## Finding the share of Ge replaced by Si that gives Ge (Cmcm) its target volume per atom

For Ge (Cmcm), we are looking for the share of Ge replaced by Si that gives a volume per atom of 22.0 Å³ within 0.2 Å³. Each run is a PBE calculation in GPAW. Runs are only possible at 0, 25, 50, 87.5 and 100 %.

We started at 0 % and got 24.0 Å³. A value that is too high from the very end of the range narrows things down to one side. Our next run therefore used 25 %, and it returned 23.0 Å³.

Drawing a straight line through the last two results puts the target near 50 %. We ran the closest available setting, 50 %, and got 22.1 Å³. That is within the tolerance, so the search ends here after three runs.